Which of the crystals that contain silicon meets the band gap requirement

Goal: pick, from 13 crystals that contain silicon, a crystal with a band gap of 4.46 eV within 0.20 eV. The band gap comes from RPBE runs in GPAW 26.7.0, one candidate at a time. The structures are relaxed with PBEsol first and then used as they are.

The following table gives the mean atomic mass of every candidate.

```
candidate    structure  mean atomic mass (u)
Si3Ge              R3m                    39
NbIr2MoSi2      Pmc2_1                   105
Si6GeC              Pm                    32
WMoSi4            C2/m                    65
MgZnSiGeO6          R3                    29
Hf2SiGeO8          I-4                    49
Pd2Pt2Si3Ge         Pm                    95
HfTiTaVSi8          Cm                    57
SiO2              Ima2                    20
Hf2SiGeO8         Cmmm                    49
SiGeO4              Pc                    27
CoRu3Si8          Pmmm                    49
HfSiO4            Cmmm                    45
```

Earlier results show a trend within crystals that contain silicon. A higher mean atomic mass mostly comes with a smaller band gap, which points to the next candidate. The first candidate is Si6GeC, with a band gap of 0.00 eV. That is too low, so the next candidate has a lower mean atomic mass: SiO2, at 20 u. It gives 5.69 eV. The straight line through the two latest results hits the target near a mean atomic mass of 23 u. SiGeO4, at 27 u, is the nearest remaining choice and returns 4.39 eV. That result matches the target within the tolerance, and this crystal is the one the search looks for.